# Films that contain caesium: selection by ionisation energy

This search covers 14 films that contain caesium. The target is an ionisation energy of 3.488 eV, within 0.200 eV, calculated with HSE06@PBE in GPAW for one candidate at a time. The crystal structures had been relaxed beforehand with a different method, r2SCAN.

From earlier calculations, the candidates have the following values of band gap.

| candidate | crystal structure | film | band gap (eV) |
|---|---|---|---|
| CsGeCl3(11-20) | R3m | 11.6 Å | 3.63 |
| Cs2ZrI6(111) | Fm-3m | 20.0 Å | 3.09 |
| Cs2Se(001) | Pnma | 21.4 Å | 2.37 |
| Cs2O(11-20) | R-3m | 6.2 Å | 2.04 |
| CsGeBr2Cl(010) | Cm | 16.0 Å | 3.05 |
| Cs2S3(100) | Cmc2_1 | 7.6 Å | 2.75 |
| CsI(001) | – | 12 Å, Cs at the surface | 4.78 |
| CsCdBr3(10-10) | P6_3/mmc | 13.2 Å | 4.17 |
| CsLuS2(11-20) | R-3m | 5.9 Å | 2.83 |
| CsGaS2(001) | C2/c | 8.3 Å | 3.76 |
| Cs2SeBr6(111) | Fm-3m | 12.3 Å | 2.87 |
| CsAsF6(11-20) | R-3 | 7.4 Å | 8.31 |
| CsClO3(11-20) | R3m | 12.7 Å | 6.61 |
| Cs4CdAsP(11-20) | R3m | 12.4 Å | 0.96 |

Among films that contain caesium, a larger band gap has in earlier results mostly gone with a higher ionisation energy. The search makes use of this. The first candidate is Cs2SeBr6(111), whose ionisation energy comes out as 6.797 eV. The value lies above the target. The next candidate has a smaller band gap: Cs4CdAsP(11-20), at 0.96 eV, which gives 2.596 eV. The last two results, joined by a straight line, point to a band gap near 1.37 eV. The closest remaining candidate, Cs2O(11-20) (2.04 eV), gives 3.399 eV. This crystal is the one sought, and the search ends here.